For Ga2TeSe (P3m1), we search for the biaxial strain in the (0001) plane that brings the volume per atom to 27.386 Å³, accepting any result within 0.040 Å³. All runs use PBE+D3(BJ) in ABINIT 10.8.3. Runs are available at -0.8, 0, +0.8 and +1.6 % and at no other settings.

Starting at 0 %, we get a result of 27.111 Å³. The value obtained so far is too low. Since stretching a crystal usually gives it more volume, the next run uses +0.8 %, which gives 27.393 Å³.

With this result inside the tolerance, we stop after two runs. By interpolation between the runs, exactly 27.386 Å³ would fall at roughly +0.780 %.